## Matching a wanted longitudinal speed of sound among crystals that contain platinum

Among 11 crystals that contain platinum, one is sought whose longitudinal speed of sound is 4.7 km/s, within 0.1 km/s. Each candidate is calculated in turn, using EAM in LAMMPS 22 Jul 2025.

The table below lists the mean atomic mass of each candidate. These values are already known.

```
candidate         mean atomic mass (u)
FeCo3Pt4 (P-4m2)                   127
Fe2Ni8PdPt (Pm)                     74
Ni6Pt (R-3m)                        78
Fe2Co3Pt (Cmmm)                     81
Fe3Pt5 (Pm)                        143
CoNiPt4 (P4/mmm)                   150
CuPtMo6 (Pm-3)                     104
FeNiCu5Pt (Amm2)                    78
FePd6Pt (Cmcm)                     111
Al7Pt (Fm-3m)                       48
Co4NiPt2 (C2/m)                     98
```

Earlier results for crystals that contain platinum show that those with a higher mean atomic mass mostly have a lower longitudinal speed of sound. This guides the choice.

First, Fe2Ni8PdPt is calculated. The result is 4.9 km/s. The result is too high. The next candidate is Fe2Co3Pt, with a higher mean atomic mass of 81 u. It gives 5.3 km/s. For Fe2Co3Pt, the value moved away from the target, against the rule. The mean atomic mass alone does not decide the result. The search continues. Since the result is too high, we turn to a higher mean atomic mass and take FePd6Pt (111 u). It gives 4.6 km/s. The value is close enough to 4.7 km/s. This crystal is therefore the answer.